This search aims to identify, among 14 crystals of space group Pm-3m, one whose maximum zone-centre phonon frequency without LO shift equals 628.38 cm⁻¹ within 20.00 cm⁻¹. The maximum zone-centre phonon frequency without LO shift of each candidate is computed individually with PBEsol in VASP.

The table below lists the bulk modulus of each candidate, as obtained in earlier calculations.

```
candidate  bulk modulus (GPa)
Sr3PCl3                 37.30
Ca3GeN                  60.17
Ti3AlB                 137.01
Mg3GaAs                 38.67
TaV3C4                 326.01
Ti3VC4                 280.58
Ca3PN                   67.45
Ti3InN                 166.88
CdCo3O4                182.98
Y3InC                   83.72
SiPb3O                  66.47
La3MgO                  61.52
Mg3PH3                  54.35
Sc3PbC                 105.02
```

The choice of the next candidate is guided by earlier results for crystals of space group Pm-3m, in which a higher bulk modulus is mostly accompanied by a higher maximum zone-centre phonon frequency without LO shift.

For Ca3PN, the first candidate, the result is 386.50 cm⁻¹. This is below the target, so a crystal with a higher bulk modulus is taken next. The choice is CdCo3O4, whose bulk modulus is 182.98 GPa, and it gives 563.68 cm⁻¹. To bring the result up, a candidate with a higher bulk modulus is needed. The next calculation is for Ti3VC4, with a bulk modulus of 280.58 GPa, and gives 622.37 cm⁻¹. With this result inside the tolerance, the search identifies this crystal as the one sought.